## Search for the biaxial strain in the (001) plane that gives Mg3ZnO4 (I4/mmm) a target density

The question is at which biaxial strain in the (001) plane the density of Mg3ZnO4 (I4/mmm) reaches 4.20 g/cm³, within 0.01 g/cm³. Calculations with PBEsol in SIESTA answer it. The set of accessible settings is limited to 0, +1.2, +2.4 and +3.6 %.

The first run is made at +3.6 %. It gives 4.18 g/cm³.

Status: the value is too low. Known relation: stretching a crystal usually lowers its density. Next setting: +2.4 %. Result: 4.25 g/cm³.

The settings +2.4 % and +3.6 % are neighbours in the range. The target of 4.20 g/cm³ lies between their results. Neither result is within the tolerance. The closer one is +3.6 %, with 4.18 g/cm³. A straight line between the two results reaches the target at about +3.3 %.